The question addressed is which of 15 crystals that contain lutetium reaches a transverse speed of sound of 2.162 km/s, within 0.080 km/s. The transverse speed of sound is obtained candidate by candidate from PBEsol calculations in the unnamed plane-wave code. Earlier calculations provide the mean nearest-neighbour distance for every candidate, as given in the following table.

| candidate | structure | mean nearest-neighbour distance (Å) |
|---|---|---|
| LaLuF6 | P2/m | 2.26 |
| LuTa2InO8 | P2 | 1.96 |
| Lu2Mn2O7 | Fd-3m | 1.95 |
| LuRu3Si2 | P6/mmm | 2.52 |
| LuTaO4 | Cmc2_1 | 1.99 |
| LuY3O6 | Cm | 2.23 |
| LuYB4C4 | P4/m | 1.74 |
| LuGaO3 | R-3 | 2.00 |
| LuAu2 | I4/mmm | 2.93 |
| LuV4AgO12 | P-1 | 1.76 |
| CsLuS2 | R-3m | 2.87 |
| LuBi2ClO4 | P4/mmm | 2.37 |
| LuYCu2 | Heusler | 2.93 |
| LuB2C2 | P4/mbm | 1.73 |
| LuYAl2O6 | Imm2 | 1.95 |

Among crystals that contain lutetium, a larger mean nearest-neighbour distance has in earlier results mostly gone with a lower transverse speed of sound, and the selection is guided accordingly.

The first candidate is LaLuF6, with a calculated transverse speed of sound of 2.434 km/s.

Since the result is too high, the search moves to a larger mean nearest-neighbour distance. The candidate LuBi2ClO4, whose mean nearest-neighbour distance is 2.37 Å, gives 2.163 km/s.

This crystal therefore meets the target of 2.162 km/s, and the search concludes after two runs.